Which of 10 crystals of space group Fd-3m has a maximum zone-centre phonon frequency without LO shift of 137 cm⁻¹, within 10 cm⁻¹? To find out, the maximum zone-centre phonon frequency without LO shift is calculated with PET-OMAD-S in UPET 0.3.1, one candidate at a time. What is known in advance is the mean atomic mass of each candidate, given in the following table.

| candidate | mean atomic mass (u) |
|---|---|
| NbW | 138 |
| SnTe2 | 125 |
| ZrS2 | 52 |
| SnS2 | 61 |
| Nb | 93 |
| HfS2 | 81 |
| LiZn | 36 |
| CsW2S6 | 77 |
| CsW2N6 | 65 |
| HfTe2 | 145 |

Among crystals of space group Fd-3m, a higher mean atomic mass has mostly gone with a lower maximum zone-centre phonon frequency without LO shift in earlier results, and the search uses this to pick candidates.

First up is Nb, which gives 308 cm⁻¹. Since the result is too high, the search turns to SnTe2, whose mean atomic mass is higher at 125 u. Its result is 142 cm⁻¹. This is the crystal the search was looking for, found after two runs.